Among 9 crystals that contain germanium, we look for a band gap of 4.233 eV, within 0.200 eV, and run PBEsol in SIESTA on one candidate at a time.

Earlier calculations give the formation energy of each candidate, as the table lists.

```
candidate    structure  formation energy (eV/atom)
Si2GeN4           Imma                       -0.89
SiGe4SnN8           Pm                       -0.31
La2SiGeO7           Cm                       -2.95
Ge2Sn2Se3S5         Cm                       -0.34
Zr2SiGeO8          I-4                       -2.94
LaPd2Ge3        P6/mmm                       -0.63
Si4Ge3C          P-43m                        0.21
Si4Ge5Sn            Cm                        0.04
GeSnC             Imm2                        0.61
```

Earlier results for crystals that contain germanium show that those with a higher formation energy mostly have a smaller band gap. This guides the choice of candidates. Si4Ge3C comes first and gives 0.000 eV. Too low. The next candidate, La2SiGeO7, has a lower formation energy (-2.95 eV/atom) and yields 4.161 eV. The search therefore ends with this crystal after two runs.